We look for the share of K replaced by Na that brings the formation energy of KHS (Pmc2_1) to −0.733 eV/atom, with a tolerance of 0.003 eV/atom, using PBEsol calculations in VASP. Calculations are possible at 0, 25, 75 and 100 %, but not at any setting in between.

Starting at 75 %, we obtain −0.707 eV/atom. This lies above the target, and one point alone does not tell us which way to move. At 0 % we obtain −0.751 eV/atom. From a straight line through the two most recent points, the target lies near 31 %. At 25 %, the nearest available setting, the result is −0.733 eV/atom. This result is close enough to the target, so no further runs are needed.